**Search over pressure for a target density in HfSnSe4 (P4/mmm)**

The question is at which pressure the density of HfSnSe4 (P4/mmm) reaches 6.89 g/cm³, within 0.02 g/cm³. Calculations with PBE in GPAW answer it. Runs are available only at 0, 1, 2 and 4 GPa.

The first setting is 0 GPa. It gives 6.73 g/cm³. The last result was too low. The next setting was chosen on the side indicated by a known effect. That effect is that pressure raises the density. With 1 GPa, the value is 6.84 g/cm³.

The last change helped, but not enough. The next setting is 4 GPa. There the value is 7.14 g/cm³. The results at 1 GPa and 4 GPa bracket the target. So 2 GPa, which lies between them, is next. It gives 6.95 g/cm³. The result for 1 GPa lies on one side of 6.89 g/cm³, and the result for 2 GPa lies on the other. No setting lies between 1 GPa and 2 GPa. Neither result is close enough. The nearer result belongs to 1 GPa and is 6.84 g/cm³. A linear estimate for the target setting is about 1.5 GPa.

The following table gives every run from the text above. The rows follow the order of the runs.

```
pressure (GPa)  density (g/cm³)
0                          6.73
1                          6.84
4                          7.14
2                          6.95
```